The question is at which pressure the volume per atom of KNaTa2S6 (P4/mmm) reaches 21.68 Å³, within 0.08 Å³. This can be answered with calculations using r2SCAN+D3(BJ) in the unnamed plane-wave code. The set of settings is fixed at 0, 2, 4 and 8 GPa, and runs outside that set are not possible.

The first calculation is at 8 GPa and yields 20.61 Å³.

The value so far is too low. Since pressure lowers the volume per atom, the next setting to try is 4 GPa, which gives 21.32 Å³.

A linear estimate based on the last two runs suggests 2.0 GPa. The closest setting is 2 GPa, and the calculation there gives 21.73 Å³.

That falls within the tolerance around the target, which ends the search.

To keep track, this table collects each run mentioned above in chronological order.

| pressure (GPa) | volume per atom (Å³) |
|---|---|
| 8 | 20.61 |
| 4 | 21.32 |
| 2 | 21.73 |